Target for MnCoNiPd (Pmm2): Fermi velocity of 2.81 ×10⁵ m/s, tolerance 0.01 ×10⁵ m/s. The setting varied is biaxial strain in the (001) plane. Calculations use WC in FLEUR MaX-R8.1. The crystal structures used here had been relaxed with PBE. Only -3, -2, -1 and 0 % are open for calculation.

The first calculation, at 0 %, returns 2.85 ×10⁵ m/s.

Starting at an end of the range gave a value that was too high. That leaves settings on one side only. The next run uses −1 % and gives 2.80 ×10⁵ m/s.

This is within tolerance of the target, so the search ends.